Choosing one of the crystals that contain iodine by its volume per atom

My aim was to find a crystal among 11 crystals that contain iodine with a volume per atom of 36.87 Å³, allowing a deviation of 1.00 Å³. Each candidate was calculated separately with r2SCAN in the unnamed plane-wave code.

The candidates and their known mean atomic mass are given in the following table.

```
candidate	structure	mean atomic mass (u)
Cs2Pb2I3Br3	Pmmm	130.1
SnH5CI3N2	Amm2	45.4
TlGeI3	Cmcm	131.5
Rb2SiI5Br	I4mm	101.5
CsPbI2Br	P4/mmm	134.8
Ag10P2S8ICl3	Cm	67.9
BaPI	Cc	98.4
Cs2ICl	P4/mmm	107.0
LiI	rock salt	66.9
NaIO4	I4_1/a	35.6
CsK3I2Cl2	I4/mmm	71.9
```

Among crystals that contain iodine, a higher mean atomic mass mostly goes with a larger volume per atom, according to earlier results. This helped me decide which candidate to try.

I started with SnH5CI3N2, which gave 21.81 Å³.

Since the result was below the target, I moved to a higher mean atomic mass and tried BaPI (98.4 u), which gave 36.77 Å³.

This crystal matches the target of 36.87 Å³ within the tolerance, which ended my search.